Matching a wanted electron affinity within sheets that contain molybdenum

The goal is an electron affinity of 3.95 eV, within 0.01 eV, found among 8 sheets that contain molybdenum. The electron affinity of each candidate is calculated in turn with SCAN in VASP 6.6.1. Before the calculations, each structure was relaxed with LDA. Earlier calculations give the band gap for each candidate:

\begin{tabular}{lr}
\hline
candidate & band gap (eV) \\
\hline
WMoSeS3 & 1.906 \\
WMoSe3S & 1.833 \\
W3MoSe2S6 & 1.937 \\
WMoTe4 & 1.317 \\
WMoS4 & 1.979 \\
Mo2SeS3 & 1.933 \\
WMoSe4 & 1.712 \\
WMo3Se2S6 & 1.924 \\
\hline
\end{tabular}

In earlier results for sheets that contain molybdenum, the electron affinity was mostly larger where the band gap was larger. This helps decide which candidate to try.

1. We start with Mo2SeS3 and get 4.01 eV.
2. The last result sits above the target. Next comes WMoSe3S, with its smaller band gap of 1.833 eV, and it gives 3.67 eV.
3. Drawing a straight line through the last two results, the target should lie near a band gap of 1.915 eV. The closest remaining candidate is WMo3Se2S6 (1.924 eV), which gave 3.95 eV.

That does it. WMo3Se2S6 gives 3.95 eV, close enough to 3.95 eV.